# Picking a crystal from crystals of space group P-4m2 that contain phosphorus by its maximum zone-centre phonon frequency without LO shift

The task is to find, among 10 crystals of space group P-4m2 that contain phosphorus, one whose maximum zone-centre phonon frequency without LO shift is 376.02 cm⁻¹, within 10.00 cm⁻¹. Candidates are calculated one after another with SevenNet-0 in SevenNet.

From earlier calculations, the bulk modulus of each candidate is already known:

```
candidate,bulk modulus (GPa)
Al2Ga4As3P3,72
Th2BiPTe2,71
InBP2,77
GaInP2,66
Al6AsP5,85
Cu2PF,95
Al2Ga4Sb3P3,57
CuPTe2,39
GaBP2,98
In6AsP5,56
```

The choice is guided by earlier results for crystals of space group P-4m2 that contain phosphorus, where a higher bulk modulus mostly went along with a higher maximum zone-centre phonon frequency without LO shift.

The first candidate is Al6AsP5, with a maximum zone-centre phonon frequency without LO shift of 418.20 cm⁻¹. That result is too high, so a crystal with a lower bulk modulus comes next: InBP2, whose bulk modulus is 77 GPa. It gives 606.21 cm⁻¹. This step, to InBP2, went against the expected trend and away from the target. So the bulk modulus is only part of the picture, and the search continues. To bring the result down, we choose a crystal with a lower bulk modulus, CuPTe2 at 39 GPa, which gives 251.17 cm⁻¹. Drawing a straight line through the two latest results gives a bulk modulus of about 52 GPa. We take In6AsP5, at 56 GPa the closest of those left, and get 307.34 cm⁻¹. A linear estimate based on the last two results gives a bulk modulus of about 77 GPa. The closest remaining candidate, Al2Ga4As3P3 with 72 GPa, gives 374.33 cm⁻¹. This crystal meets the target, and the search ends after five runs.